Among 8 crystals of two elements, we seek one whose minimum direct gap is 3.13 eV, to within 0.20 eV. Runs in VASP with DD-RSH-CAM give the minimum direct gap candidate by candidate. The geometries are those relaxed beforehand with PBEsol.

The mean atomic mass of each candidate, known beforehand, appears below.

| candidate | mean atomic mass (u) |
|---|---|
| Sc2Se3 (P-3m1) | 65 |
| ZnO (zinc blende) | 41 |
| Y2Se3 (P-3m1) | 83 |
| ZnO (rock salt) | 41 |
| MgO (rock salt) | 20 |
| GeO2 (P4_12_12) | 35 |
| PbF2 (Pnma) | 82 |
| SiO2 (P4_12_12) | 20 |

In crystals of two elements, a higher mean atomic mass usually comes with a smaller minimum direct gap, according to earlier results. The search relies on this.

For Y2Se3, the first candidate, the calculation gives 2.52 eV. The result falls short of the target. We move to a lower mean atomic mass and pick Sc2Se3 (65 u), which gives 3.28 eV. The value falls within the tolerance, which makes this the crystal the search looks for.